At which strain along [001] under uniaxial stress does the volume per atom of AgBiO2 (C2/m) come to 18.974 Å³, to within 0.020 Å³? Calculations with PET-OMat-S in UPET are used to answer this. Calculations are available only at the following settings: -1.2, 0, +1.2 and +2.4 %.

A first calculation at +1.2 % returns 19.106 Å³.

So far the result is too high. It is known that stretching a crystal usually gives it more volume. The search therefore moves to 0 %, which yields 18.980 Å³. The run at 0 %, giving 18.980 Å³, satisfies the target of 18.974 Å³. In all, two runs were made.